We want to find the biaxial strain in the (0001) plane at which the maximum zone-centre phonon frequency without LO shift of W2SeS3 (P-3m1) reaches 397.10 cm⁻¹, within 1.00 cm⁻¹. To answer this, we run SevenNet-0+D3(BJ) calculations in SevenNet. We are restricted here to a fixed set of settings, namely -1.2, 0, +1.2 and +2.4 %.

At 0 %, the first calculation yields 404.18 cm⁻¹.

The result exceeds the target, and we do not yet know which way to go. So we try +2.4 %, where the value is 392.89 cm⁻¹.

If we draw a straight line through the last two results, it meets the target near +1.5 %. We therefore run at +1.2 %, the closest available setting, and obtain 397.39 cm⁻¹.

Since this falls within the tolerance, the search ends after three runs.